## A search among crystals of three elements for a target maximum zone-centre phonon frequency without LO shift

Calculations with PET-OMAD-S in UPET are used to find, among 12 crystals of three elements, a crystal with a maximum zone-centre phonon frequency without LO shift of 871.7 cm⁻¹, within 30.0 cm⁻¹. The candidates are treated one at a time.

Values of the mean atomic mass, available beforehand for every candidate, are collected in the table below.

| candidate | mean atomic mass (u) |
|---|---|
| K4PbTe3 (I4/mcm) | 93.3 |
| In5As3N2 (R3m) | 82.7 |
| Si6SnC3 (Cm) | 32.3 |
| TiB12C2 (R-3m) | 13.4 |
| Ta2WN3 (P-6) | 98.0 |
| LaVO4 (I4_1/amd) | 42.3 |
| Na3SbSe4 (I-43m) | 63.3 |
| Al5GaN6 (Pm) | 24.1 |
| Pb2TeSe (P4/mmm) | 155.2 |
| WPbO4 (I4_1/a) | 75.8 |
| BaPbO3 (cubic perovskite) | 78.5 |
| ScGaPd2 (Heusler) | 81.9 |

As earlier results for crystals of three elements show, those with a higher mean atomic mass mostly have a lower maximum zone-centre phonon frequency without LO shift, and this relationship informs the order in which candidates are examined.

The calculation for K4PbTe3, taken first, gives 168.4 cm⁻¹. This value is too low, so a crystal with a lower mean atomic mass is considered next: TiB12C2, whose mean atomic mass is 13.4 u. It gives 1083.1 cm⁻¹. The straight line defined by the last two results reaches the target at a mean atomic mass of approximately 31.9 u. The next calculation is therefore made for Si6SnC3, whose mean atomic mass of 32.3 u is closest, and gives 913.5 cm⁻¹. A straight line through the last two results places the target at a mean atomic mass of about 37.0 u. Of the remaining candidates, LaVO4 comes nearest, with 42.3 u, and it gives 842.2 cm⁻¹. As this value is within the tolerance of the target, the search is concluded, and this crystal is the one sought.